We are given 11 crystals that contain aluminium and need one with a band gap of 4.6 eV, to within 0.2 eV. Candidates are calculated one by one using PBEsol in GPAW. All geometries come from an earlier relaxation with PBE. The table gives the known mean atomic mass of the candidates.

| candidate | mean atomic mass (u) |
|---|---|
| Al2Ga2AsP3 (Amm2) | 45 |
| LaYAl2O6 (R32) | 38 |
| Sc3AlO6 (R3) | 26 |
| AlGaSbAs (P3m1) | 73 |
| Cs2AlAuI6 (P4/mmm) | 125 |
| ScAlO3 (R3c) | 24 |
| Al7Pt4Ir (P2/m) | 97 |
| Zr2NbMn8Al (P3m1) | 62 |
| AlB3SbP3 (Amm2) | 34 |
| Y2ScAl2N5 (C2/m) | 35 |
| ScAl5WO12 (P1) | 29 |

Here we rely on earlier results for crystals that contain aluminium, in which a higher mean atomic mass mostly goes together with a smaller band gap.

We begin with Al7Pt4Ir and obtain 0.0 eV. Too low, then. Next is ScAlO3, whose mean atomic mass of 24 u is lower, and it yields 4.6 eV. With this crystal the search ends after two runs.